It was to be determined at which pressure the lattice parameter c of Ba2SnO4 (I4/mmm) comes to 13.11 Å within 0.01 Å. Calculations were performed with VASP at the PBEsol level. Only the settings 0, 1.5, 3 and 4.5 GPa can be used for the runs.

The starting point was 0 GPa, for which 13.16 Å was found. So far the result is too high. It is known that pressure usually shortens the lattice parameters. Accordingly, 1.5 GPa is chosen as the next setting, and 13.11 Å is obtained. This lies within the tolerance, and the search is ended.